### Setting thickness of a film with (001) faces to obtain a target ionisation energy for ZnO (rock salt)

The question was which thickness of a film with (001) faces gave ZnO (rock salt) an ionisation energy of 5.180 eV, within 0.006 eV. It was answered with calculations using PBEsol in Quantum ESPRESSO 7.5. The workflow allowed runs at 4.3, 8.5, 12.8 and 17.1 Å and at no other settings.

At 4.3 Å, the first run gave 5.287 eV. A value that was too high came from the first run, which had used the setting at the end of the range. The search therefore continued with 8.5 Å on the only side left, and this run gave 5.210 eV. Continuing in the same direction, the next run was made at 12.8 Å. The result was 5.194 eV. The last step had gone the right way but not far enough, so the next run was made at 17.1 Å, further on. It gave 5.177 eV. With the result within the tolerance around the target of 5.180 eV, the search was complete after four runs.